Question: which of 12 crystals of four elements has a band gap of 6.419 eV, within 0.300 eV? Method: HISS in the unnamed code, one candidate per run.

The mean nearest-neighbour distances of the candidates come from earlier calculations. They are as follows.

| candidate | mean nearest-neighbour distance (Å) |
|---|---|
| TaNbCN (R3m) | 2.1703 |
| LuScV2O8 (I-4m2) | 1.7682 |
| NiCuAu2Sn4 (C2/m) | 2.6062 |
| Lu2TaN3O (Immm) | 2.0301 |
| AlGaIn2Se4 (I-42m) | 2.5875 |
| Al2Ga4P3N3 (P3m1) | 2.0490 |
| Ba6AlGaO10 (I-42m) | 2.1900 |
| AlGaBSb3 (Imm2) | 2.4871 |
| ZrTa2SiC4 (P3m1) | 2.0035 |
| Zr2SiGeO8 (I-4m2) | 1.7460 |
| GaCdBiTe (R3m) | 2.7248 |
| AlGa2Cu3O6 (C2/m) | 1.8755 |

Among crystals of four elements, those with a larger mean nearest-neighbour distance mostly have a smaller band gap. The search uses this as a guide.

1. AlGa2Cu3O6 is calculated first. It gives 3.837 eV.
2. The value falls short. Moving to a smaller mean nearest-neighbour distance, the next candidate is Zr2SiGeO8 (1.7460 Å). It gives 7.526 eV.
3. A straight line through the last two results puts the target at a mean nearest-neighbour distance of about 1.7849 Å. Of the candidates left, LuScV2O8 comes nearest, with 1.7682 Å. It gives 5.206 eV.

Search closed without a match after three runs. The results so far and the search rule put the wanted mean nearest-neighbour distance between 1.7460 Å and 1.7682 Å. No untried candidate has a mean nearest-neighbour distance in that interval. The closest result was that of Zr2SiGeO8, at 7.526 eV.